For Cd3Se2S (Cmc2_1), the share of Cd replaced by Mg is adjusted until the lattice parameter a comes to 12.6139 Å, within 0.0100 Å. The lattice parameter a is calculated with MACE-MPA-0 in MACE 0.3.16. Runs are available only at 0, 33.3, 66.7, 83.3 and 100 %.

Run one is at 33.3 % and gives 12.8564 Å.

The result is too high. To learn the direction, a second run is made at 83.3 %. It gives 12.6560 Å.

From a straight line through the last two runs, the target lies at about 94 %. At 100 %, the nearest setting, the result is 12.6208 Å.

The target of 12.6139 Å is reached within the tolerance. The search ends here after three runs.